We search 15 bismuth-doped crystals for one with a substitution energy of 6.71 eV, give or take 0.20 eV, running r2SCAN in VASP for one candidate at a time. The distances to the site's neighbours of the candidates come from earlier calculations and are listed below.

\begin{tabular}{lrrr}
\hline
candidate & crystal structure & defect & mean distance to neighbours (Å) \\
\hline
Cd3TeSe2 & P-3m1 & Bi-doped, cell of 24 atoms & 3.074 \\
Sc5Pb3 & P6\_3/mcm & Bi-doped, cell of 32 atoms & 3.211 \\
Ti2AlN & P6\_3/mmc & Bi-doped, cell of 32 atoms & 2.694 \\
InSb & zinc blende & Bi-doped, cell of 32 atoms & 2.902 \\
SrCuO2 & P4/mmm & Bi-doped, cell of 32 atoms & 2.181 \\
In & I4/mmm & Bi-doped, cell of 32 atoms & 3.398 \\
MgGeP2 & I-42d & Bi-doped, cell of 32 atoms & 2.671 \\
BaLaAuSi3 & Amm2 & Bi-doped, cell of 24 atoms & 2.793 \\
Zr2TaNbN4 & Pmm2 & Bi-doped, cell of 32 atoms & 2.412 \\
TiSiC2 & P3m1 & Bi-doped, cell of 48 atoms & 2.270 \\
ZnS & zinc blende & Bi-doped, cell of 32 atoms & 2.600 \\
YAl2Ge2 & P-3m1 & Bi-doped, cell of 30 atoms & 2.785 \\
TaAs & I4\_1md & Bi-doped, cell of 36 atoms & 2.756 \\
Na2CdPb & F-43m & Bi-doped, cell of 32 atoms & 3.345 \\
SnSeS & I4\_1md & Bi-doped, cell of 24 atoms & 2.806 \\
\hline
\end{tabular}

For bismuth-doped crystals, earlier results link a larger distance to the site's neighbours to a lower substitution energy in most cases. That guides which candidate comes next.

1. We begin the search at Bi-doped Ti2AlN, which yields 5.42 eV.
2. Below target, so a smaller distance to the site's neighbours is next: Bi-doped Zr2TaNbN4 (2.412 Å) gives 6.69 eV.

That matches 6.71 eV, and the search ends with this crystal after two runs.